This part of the data set asks at which pressure the change in volume per atom of Li2AsCl (P-6m2) reaches -10.473 %, within 0.500 %. The answer comes from calculations with PET-OMAD-S in UPET. The data set contains runs for 2, 4, 6 and 8 GPa, and for no other settings.

The search starts at 8 GPa, where the result is -16.796 %.

The first run used a setting at one end of the available range, and its value came out too low. Only settings on one side of it remain, so the next run uses 4 GPa. It gives -10.347 %.

Since this falls within the tolerance, the search is complete.

If one interpolates between the runs, a value of exactly -10.473 % corresponds to about 4.08 GPa.